So we have 9 crystals of three elements to pick from. Target mean nearest-neighbour distance: 2.0916 Å, tolerance 0.0300 Å. Calculations are SCAN in VASP 6.6.1, one crystal at a time. Here's the mean atomic mass of each candidate. That part is known already.

```
candidate        mean atomic mass (u)
Ga4SbN3 (P-43m)                    55
ScAlO3 (I4/mcm)                    24
Mo3P2C (R32)                       60
SiGe10Pb (P1)                      80
Hg2TeS (P3m1)                     140
ScGaN2 (P3m1)                      36
YAl3O6 (R3)                        27
RbMnSb (P4/nmm)                    87
InAuP2 (P-4m2)                     93
```

For crystals of three elements, a higher mean atomic mass mostly goes with a larger mean nearest-neighbour distance. That is what earlier results show. So it guides our choice. The first run is ScGaN2, and it gives 1.9871 Å. That's below the target. We go for a higher mean atomic mass: Ga4SbN3, with 55 u. Result: 2.1094 Å. This crystal fits. The search ends here.